A target Debye temperature among crystals that contain arsenic

Which of 12 crystals that contain arsenic has a Debye temperature of 292.73 K, within 10.00 K? To answer this, candidates are calculated one after another with PET-OMat-S in UPET.

For every candidate, the mean atomic mass is known beforehand, as shown below.

```
candidate	mean atomic mass (u)
AlGa2In2As4P (Cm)	72.67
AlBAsN (Pmm2)	31.68
AlGa2As3 (P3m1)	65.20
Ga3InAs2N2 (P3m1)	62.73
AlIn4As4P (Imm2)	81.69
AlGaIn3As4P (Cm)	77.18
In4Sb3As (P-43m)	112.44
Al2GaAs2N (P3m1)	47.92
SrTiNi2As2 (R3m)	67.12
ZnTlAsSe (R3m)	105.91
GaIn2As2P5 (R3m)	60.41
AlGa5As2N4 (Cm)	48.46
```

The choice was guided by earlier results for crystals that contain arsenic, among which those with a higher mean atomic mass mostly have a lower Debye temperature.

For the first candidate, AlGaIn3As4P, the result is 279.19 K.

The value lies below the target. The next candidate, SrTiNi2As2, has a lower mean atomic mass of 67.12 u and gives 330.64 K.

From a straight line through the last two results, the target should lie at a mean atomic mass of about 74.53 u. AlGa2In2As4P, at 72.67 u, is the nearest of those left and gives 296.82 K.

The search stopped here, since this crystal gives the required value within the tolerance.